**Finding the biaxial strain in the (0001) plane that brings ZnS (wurtzite) to a chosen volume per atom**

At which biaxial strain in the (0001) plane does the volume per atom of ZnS (wurtzite) reach 18.893 Å³, within 0.030 Å³? Calculations with LDA in CP2K 2026.2 answer this. We can compute the crystal only at -0.75, 0, +0.75 and +1.5 %.

The search opens at 0 % with a result of 18.713 Å³. The current value is too low. It is known that stretching a crystal usually gives it more volume, so the search shifts to +1.5 % and finds 19.100 Å³. Fitting a straight line to the last two runs, we expect the target at about +0.70 %. The run at +0.75 %, the nearest setting, returns 18.906 Å³. The value falls inside the tolerance around the target, which ends the search after three runs.